At which biaxial strain in the (001) plane does the in-plane stress of GeSn (zinc blende) reach 1.0 GPa, within 0.2 GPa? This is answered with PBEsol calculations in Quantum ESPRESSO. The available settings are -3, -1.5, +1.5 and +3 %. Runs at other values are not possible.

At -1.5 % the result is -1.4 GPa. Current value: too low. Because more stretching needs more tensile stress, the search moves toward +3 %. Result: 2.1 GPa. The linear estimate from the last two runs is about +1.6 %. The nearest setting that can be used is +1.5 %. It gives 1.1 GPa. This is within the tolerance, so the search stops here.